Among 12 crystals of four elements, we look for a net spin moment per atom of 0.745 μB, within 0.040 μB. Calculations with PBE in FLEUR test the candidates one after another. The structures were relaxed beforehand with LDA, a different method.

The density of states near the Fermi level of every candidate is known from earlier calculations. Here they are.

| candidate | DOS within 0.2 eV of the Fermi level (states/eV per atom) |
|---|---|
| Mn6ZnGeC2 (P4/mmm) | 0.7 |
| LaMn2BiSb (P3m1) | 0.6 |
| CoNiPt2Si2 (R-3m) | 0.7 |
| Fe2Ni4SiGe (P4/mmm) | 1.1 |
| Fe2CoNiB2 (Fmm2) | 1.0 |
| MnFeCo3Pd3 (Pmmm) | 1.1 |
| TiMnPb2O6 (P4/mmm) | 0.1 |
| Fe2CoNiB4 (Pm) | 0.5 |
| CsKMoF6 (F-43m) | 0.8 |
| MnFeCo3Ni3 (Pmmm) | 1.1 |
| Mn2Al2GePb (P4mm) | 0.6 |
| Mn2Al2SnPb (P4mm) | 0.6 |

For crystals of four elements, earlier results help. When the density of states near the Fermi level is higher, the net spin moment per atom is mostly larger as well. The choice follows this trend.

1. Candidate one is Fe2CoNiB4. Its calculated net spin moment per atom is 0.124 μB.
2. This falls short. A higher density of states near the Fermi level should help, so Fe2CoNiB2 is tried. Its density of states near the Fermi level is 1.0 states/eV per atom, its result 0.684 μB.
3. Too low. We move to a higher density of states near the Fermi level and pick Fe2Ni4SiGe (1.1 states/eV per atom). The result is 0.733 μB.

It meets the tolerance. This crystal is the answer, found after three runs.